The question addressed here is which pressure gives Rb2MnTe2 (Ibam) a lattice parameter b of 13.79 Å, to within 0.06 Å. Runs are carried out with PBEsol in GPAW 26.7.0. It should be borne in mind that the workflow permits runs at 0, 2, 4 and 8 GPa alone.

Run one is made at 0 GPa and gives 14.53 Å. The value so far is too high. Since pressure usually shortens the lattice parameters, the next setting lies on the side this indicates, and 4 GPa gives 13.82 Å. With this the target of 13.79 Å is met to within tolerance, and no further runs are needed.